**Finding a target shear modulus among crystals that contain carbon**

The task here is to find, among 11 crystals that contain carbon, a crystal whose shear modulus is 53.50 GPa within 5.00 GPa. Each candidate is calculated in turn with PET-OMat-S in UPET 0.3.1. The table below lists the volume per atom of each candidate, as known from earlier calculations.

| candidate | volume per atom (Å³) |
|---|---|
| Ta4WMoC2N4 (Cm) | 10.819 |
| Si4SnC (Cm) | 19.777 |
| Si8GeSn2C (Cm) | 22.281 |
| Hf2Nb4C5 (C2) | 12.791 |
| GePb3C2 (I-4m2) | 23.638 |
| LaNbC2 (R-3m) | 14.801 |
| TaSi6C7 (R3m) | 11.020 |
| ZrV2CN2 (Imm2) | 10.239 |
| ZrHf2Ti3C2N4 (Amm2) | 11.090 |
| Nb3WC2 (Cm) | 13.846 |
| Ti3Mo2C2N3 (R3m) | 10.008 |

For crystals that contain carbon, earlier results indicate that the shear modulus is mostly lower where the volume per atom is larger. The choice of candidates follows this trend.

The first candidate is TaSi6C7. Its shear modulus is 130.25 GPa. Since the value is too high, we choose LaNbC2, which has a larger volume per atom of 14.801 Å³. The calculation yields 104.85 GPa. Drawing a straight line through the last two results, we expect the target near a volume per atom of 22.445 Å³. The closest remaining candidate is Si8GeSn2C (22.281 Å³), which yields 39.36 GPa. The linear estimate from the last two results is a volume per atom of about 20.666 Å³. Among the remaining crystals, Si4SnC, with 19.777 Å³, is nearest, and its value is 40.33 GPa. Here the search stops with no hit. The rule behind the search, applied to the results gathered so far, calls for a volume per atom between 14.801 Å³ and 19.777 Å³. No candidate left untried lies between these bounds. The best result obtained is still that of Si4SnC, which gave 40.33 GPa.